### Selecting from crystals that contain aluminium by minimum direct gap

Which of 14 crystals that contain aluminium has a minimum direct gap of 0.261 eV, within 0.060 eV? We calculate the minimum direct gap candidate by candidate with LDA in PySCF. The crystal structures stem from an earlier relaxation with r2SCAN.

For each candidate we already know the mean atomic mass, given below:

| candidate | mean atomic mass (u) |
|---|---|
| Al3InP4 (I-42m) | 40 |
| SrAl2As2 (P6_3/mmc) | 58 |
| Al3InSb4 (I-42m) | 85 |
| AlGaBP3 (P3m1) | 33 |
| Al2InBiP2 (Cm) | 73 |
| Al3As2P (I-4m2) | 44 |
| Al5As3P2 (I-4m2) | 42 |
| InAlSb2 (R3m) | 96 |
| AlInAs2 (R3m) | 73 |
| AlN (wurtzite) | 20 |
| Al2InAsP2 (Cm) | 51 |
| Al2InSbP2 (Cm) | 59 |
| Al3InAs4 (I-42m) | 62 |
| Al2CuAgO4 (P-6m2) | 36 |

Among crystals that contain aluminium, a higher mean atomic mass has mostly gone together with a smaller minimum direct gap in earlier results, and the search makes use of this. The search opens with Al2InAsP2. Its minimum direct gap is 1.654 eV. Since the result is too high, we go to a higher mean atomic mass: Al3InSb4, at 85 u, gives 0.877 eV. This is too high, so we take a crystal with a higher mean atomic mass next: InAlSb2, whose mean atomic mass is 96 u. It gives 0.252 eV. That is within the tolerance, so the search has found its crystal.